Calculations at the PBEsol level in GPAW are used here to find, one by one, which of 11 films with (001) faces has an electron affinity of 3.7 eV, within 0.1 eV. As input, the calculations used structures previously relaxed with PBE.

Each candidate's band gap, taken from earlier calculations, appears in the following table.

| candidate | crystal structure | film | band gap (eV) |
|---|---|---|---|
| WPbO4(001) | I4_1/a | 12.3 Å | 3.152 |
| ZrGeSO3(001) | – | 11 Å, S at the surface | 0.975 |
| HfO2(001) | P2_1/c | 13.2 Å | 3.736 |
| Ge3SeO5(001) | – | 11 Å, Se at the surface | 1.264 |
| Ba2TiO4(001) | I4/mmm | 6.7 Å | 1.851 |
| Rb2KI3(001) | – | 11 Å, Rb at the surface | 3.875 |
| SiGe6(001) | C2/m | 9.2 Å, H-capped | 0.704 |
| Na3HF2(001) | C2/m | 6.3 Å | 4.072 |
| RuTe2(001) | Pa-3 | 12.9 Å | 0.304 |
| PbF2(001) | Pnma | 11.5 Å | 4.217 |
| HfTiO4(001) | P2/c | 10.2 Å | 2.023 |

Guiding the choice is a rule from earlier results for films with (001) faces: as band gap rises, electron affinity mostly falls.

A first calculation on Ba2TiO4(001) yields 1.5 eV.

Too low. Next is RuTe2(001), whose band gap of 0.304 eV is smaller, with a result of 4.6 eV.

Joining the last two results by a straight line gives a band gap of about 0.753 eV. SiGe6(001), with 0.704 eV, is nearest among those left and yields 3.7 eV.

Being within the tolerance, this crystal concludes the search.